Target: a mean nearest-neighbour distance of 2.0450 Å (within 0.0007 Å) for LaFeO3 (Pnma). The biaxial strain in the (010) plane is varied and each setting is calculated with PBEsol in VASP 6.6.1. The entries for this crystal cover 0, +0.75, +1.5 and +2.25 % and no other settings.

The search begins at 0 % with a result of 2.0309 Å.

The value so far is too low. Since stretching a crystal usually moves its atoms apart, the next run uses +0.75 %, which gives 2.0338 Å.

Since the last step fell short in the right direction, the search moves on to +1.5 %. The result is 2.0382 Å.

By linear estimate from the last two runs, the target lies near +2.66 %. The run at +2.25 %, the closest setting available, gives 2.0448 Å.

The result meets the target of 2.0450 Å within the tolerance. The search is complete.

The runs described above appear in the following table in order of execution.

```
strain (%)  mean nearest-neighbour distance (Å)
0                                        2.0309
0.75                                     2.0338
1.5                                      2.0382
2.25                                     2.0448
```